## Search over biaxial strain in the (0001) plane for a target mean nearest-neighbour distance in ZnO (wurtzite)

The aim is to find the biaxial strain in the (0001) plane for which ZnO (wurtzite) has a mean nearest-neighbour distance of 1.966 Å, with a tolerance of 0.001 Å. Each run is a calculation with PBEsol in VASP 6.6.1. Calculations are available only at the following settings: -1.5, -1, -0.5 and 0 %.

The first run, at 0 %, gives 1.973 Å. We know that stretching a crystal usually moves its atoms apart. With the value too high, the next run uses −0.5 % and gives 1.970 Å. From a linear estimate based on the last two runs, the target should lie at about −1.17 %. Running at −1 %, the closest available setting, gives 1.967 Å. Since this is within the tolerance, the search is complete.

For reference, all of these runs are collected in the following table, in the order they were carried out.

\begin{tabular}{lr}
\hline
strain (\%) & mean nearest-neighbour distance (Å) \\
\hline
0 & 1.973 \\
-0.5 & 1.970 \\
-1 & 1.967 \\
\hline
\end{tabular}